Which of the crystals that contain scandium has the Young's modulus we want

I looked for a crystal with a Young's modulus of 119.0 GPa, within 6.0 GPa, among 11 crystals that contain scandium, working through them one at a time with MACE-MPA-0 in MACE. Each candidate's volume per atom was already available from earlier calculations, and the table below lists them.

\begin{tabular}{lr}
\hline
candidate & volume per atom (Å³) \\
\hline
Sc4GaIn3N8 (Pm) & 11.86 \\
YSc3Ga2N6 (Cm) & 13.88 \\
ScAl2N3 (Cc) & 11.54 \\
ScNbB2 (Pmn2\_1) & 12.07 \\
Y3ScO (Pm-3m) & 23.45 \\
YSc2In2N5 (R3m) & 12.72 \\
ScPb2AsO6 (P4/mmm) & 13.08 \\
ScGaCu2O4 (P-6m2) & 12.39 \\
ScGaIn6O12 (R3) & 12.65 \\
ScInGe2O7 (C2) & 13.17 \\
Sc2C3N6 (C2/m) & 11.49 \\
\hline
\end{tabular}

In earlier results for crystals that contain scandium, the ones with a larger volume per atom mostly have a lower Young's modulus, so I picked candidates with that in mind.

My first choice was ScNbB2, and its Young's modulus turned out to be 316.3 GPa.

To bring the value down, the next candidate needed a larger volume per atom, so I took Y3ScO (23.45 Å³), which gave 109.2 GPa.

Being too low, the result pointed to a crystal with a smaller volume per atom. That was YSc3Ga2N6, at 13.88 Å³, with a result of 116.0 GPa.

That makes this crystal the one being looked for, and the search stops here.